Here we search for the biaxial strain in its plane that gives BiTeI (single layer) a minimum direct gap of 1.93 eV, with a tolerance of 0.01 eV, by running LDA calculations in SIESTA 5.4.2. Runs are available at -0.75, 0, +0.75 and +1.5 % and at no other settings.

The first run, at 0 %, gives 1.99 eV. We are above the target, so we need a second point to see the trend. At +1.5 % we get 1.93 eV. This lies within the tolerance, so we are done.